On the choice of biaxial strain in the (0001) plane that gives ZrB2 (P6/mmm) a desired mean nearest-neighbour distance

For ZrB2 (P6/mmm), the aim is to find the biaxial strain in the (0001) plane at which the mean nearest-neighbour distance comes to 2.033 Å within 0.003 Å. Calculations with rSCAN, carried out in VASP, settle the matter. The calculations, however, can be carried out only at the settings -3.6, -2.4, -1.2 and 0 %, and the answer must therefore be sought among these values.

The first run, at 0 %, gives 2.066 Å.

It is known that stretching a crystal usually moves its atoms apart. With the current value too high, this fixes the side on which the search must continue, and the run with -1.2 % returned 2.049 Å.

The last two runs, joined by a straight line, suggest that the target is reached at about -2.3 %. We therefore take -2.4 %, the nearest setting, and obtain 2.032 Å.

The result falls within the tolerance of the target, and the search is complete after three runs.

The table below summarises the full sequence of runs just described, from the first to the last.

| strain (%) | mean nearest-neighbour distance (Å) |
|---|---|
| 0 | 2.066 |
| -1.2 | 2.049 |
| -2.4 | 2.032 |